The question was at which pressure the density of SiC (P6_3mc) comes to 3.59 g/cm³, within 0.03 g/cm³. We answered it with PBEsol calculations in the unnamed code. The calculations are limited to -2, 0, 15, 18, 30 and 45 GPa.

The initial run at 0 GPa resulted in 3.22 g/cm³. So far the result is too low. It is known that pressure raises the density. The search therefore moves to 18 GPa. There the value is 3.46 g/cm³. From the last two runs, a linear estimate puts the target at about 27.8 GPa. The run at the nearest setting, 30 GPa, yielded 3.59 g/cm³. This lies within the tolerance of the target value. No further runs are needed.